Which of 14 crystals of space group Cm that contain sulfur has a minimum direct gap of 0.858 eV, within 0.050 eV? To find out, the minimum direct gap is calculated with PBE in GPAW 26.7.0, one candidate at a time. Previous calculations supply the starting point here, namely the volume per atom of each candidate:

```
candidate	volume per atom (Å³)
Cd3Te2S	32.288
Pt2Sn2SeS7	23.334
Na2Bi2TeS3	26.659
KNaPt4Se3S3	24.200
Rb2K2Se3S3	32.278
Ge5Te4S	26.564
Cd4SeS3	26.778
Ge2TeS	24.555
Pb6TeSe3S2	30.994
Ti2Pt2SeS7	20.162
Ge4SnTe4S	27.649
Zn4SeS3	20.925
In4Te2SeS	30.721
Hf2Si2SO7	12.618
```

Earlier results for crystals of space group Cm that contain sulfur offer a useful guide: among them, a larger volume per atom mostly goes with a smaller minimum direct gap. That pattern shapes the choice of which candidate to try.

The search starts with Na2Bi2TeS3, which gives 1.267 eV.

The value lies above the target. A larger volume per atom is needed, and In4Te2SeS, with 30.721 Å³, gives 0.561 eV.

On a linear estimate from the last two results, the target lies at a volume per atom near 29.012 Å³. Ge4SnTe4S, with 27.649 Å³, is the closest of the remaining crystals and gives 0.390 eV.

Contrary to the rule of thumb, Ge4SnTe4S lands further from the target, a reminder that the volume per atom does not tell the whole story. The search continues from here. Since the value is below the target, the search moves to a crystal with a smaller volume per atom, namely Cd4SeS3 (26.778 Å³), which gives 0.878 eV.

This result is close enough to the target of 0.858 eV, which makes this crystal the one sought.